Which of 8 crystals of space group I-42m has a maximum atomic spin moment of 2.4 μB, within 0.1 μB? The maximum atomic spin moment is calculated for one candidate at a time with r2SCAN in the unnamed plane-wave code.

For each candidate, the volume per atom has already been calculated. These values are as follows.

| candidate | volume per atom (Å³) |
|---|---|
| Mn2AlAgO4 | 12.9 |
| Be3CoO4 | 7.9 |
| FeCu2GeSe4 | 21.6 |
| LaAl2FeO6 | 10.1 |
| YTiAl2O6 | 9.6 |
| Mn2GaAgTe4 | 31.3 |
| TiFeCu2Se4 | 21.9 |
| FeCu2SnSe4 | 23.0 |

The selection is guided by a trend seen in earlier results for crystals of space group I-42m: those with a larger volume per atom tend to have a larger maximum atomic spin moment. Mn2AlAgO4 is calculated first. Its maximum atomic spin moment is 4.2 μB. Since the value exceeds the target, the next candidate has a smaller volume per atom. This is Be3CoO4 (7.9 Å³), which yields 2.4 μB. This is the crystal that was sought, and the search ends here.